# Finding the biaxial strain in the (10-10) plane that gives Mo2C (CdI2 type) a target in-plane stress

At which biaxial strain in the (10-10) plane does the in-plane stress of Mo2C (CdI2 type) come to -4.426 GPa, within 1.000 GPa? Calculations with HSE06 in the unnamed code answer the question. Runs exist only at the following settings: -1.5, -0.75, +0.75 and +1.5 %.

A first run at -1.5 % returns -10.278 GPa.

So far the result is too low. Because more stretching needs more tensile stress, the next run uses +0.75 % and obtains 4.676 GPa.

Drawing a straight line through the last two results, we expect the target at about -0.62 %. The run at -0.75 %, the nearest option, yields -5.009 GPa.

The target, -4.426 GPa, is reached within the tolerance, and the search stops.